To find a crystal among 13 crystals that contain aluminium whose minimum direct gap equals 4.6 eV within 0.1 eV, we calculated the minimum direct gap candidate by candidate using HSE06@PBE in GPAW 26.7.0. Structural relaxation had been carried out separately with PBEsol before the properties were computed.

The known values of the mean atomic mass for the candidates are collected in the following table.

| candidate | structure | mean atomic mass (u) |
|---|---|---|
| Al2AsP | R3m | 39.96 |
| AlGaIn2O6 | P-6m2 | 42.23 |
| Al5GaAs6 | Pmm2 | 54.51 |
| AlInAg2Se4 | I-4 | 84.18 |
| YAl2Ga2InN6 | Cm | 40.10 |
| Al3SbP2 | I-4m2 | 44.11 |
| Al3InSbAs3 | Cm | 67.79 |
| AlSbO4 | P-42_1m | 35.46 |
| Al3GaSb2As2 | Cmm2 | 68.00 |
| Al3Ga2P5 | Imm2 | 37.53 |
| AlNO4 | I-4 | 17.50 |
| Al5GaAg6O12 | P-31m | 43.49 |
| Al7InN8 | P3m1 | 25.98 |

The choice of candidates was guided by earlier results for crystals that contain aluminium, in which a higher mean atomic mass mostly goes together with a smaller minimum direct gap.

The initial calculation, for Al5GaAs6, gives 2.1 eV. As the value lies below the target, the search continued with Al7InN8, which has a lower mean atomic mass of 25.98 u and gives 2.6 eV. This is below the target, so we turned to a crystal with a lower mean atomic mass, namely AlNO4 (17.50 u), which gives 8.7 eV. The search does not yield a crystal with the desired properties. On the basis of the results already in hand and the rule that directed the choice of candidates, such a crystal would have a mean atomic mass from 17.50 u to 25.98 u, but none of the untried candidates lies in this range. The nearest approach to it came from Al7InN8, with 2.6 eV.